To find out which biaxial strain in the (0001) plane gives WSe2 (P6_3/mmc) a minimum direct gap of 1.304 eV, within 0.010 eV, we carry out a series of LDA calculations in GPAW. All structures were first relaxed with r2SCAN+D3(BJ) and then used as they were. Calculations are available only at the following settings: 0, +0.75, +1.5 and +2.25 %.

At 0 %, the first run gives 1.478 eV.

Starting at the limit of the range, the first run gave too high a value. The remaining settings all lie on one side of it. Of these, +0.75 % comes next. Its run gives 1.391 eV.

A linear estimate from the last two points puts the target near +1.50 %, so we run at +1.5 %, the closest setting, and obtain 1.309 eV.

That is close enough to the target of 1.304 eV, and the search stops.